For CaY2CrO6 (R-3), runs with LAK in VASP were used to locate the pressure that gives a lattice parameter a of 5.6720 Å ± 0.0060 Å. The search is restricted to the computed settings, namely 0, 4, 8 and 12 GPa.

At 12 GPa, the initial calculation yields 5.6367 Å. As pressure usually shortens the lattice parameters, and the value obtained so far was too low, the search continued with 4 GPa. The result was 5.7111 Å. A straight line through the last two runs reaches the target at about 8.2 GPa. The nearest available setting is 8 GPa, which gives 5.6702 Å. With this result the target of 5.6720 Å is met within the tolerance, and the search ends.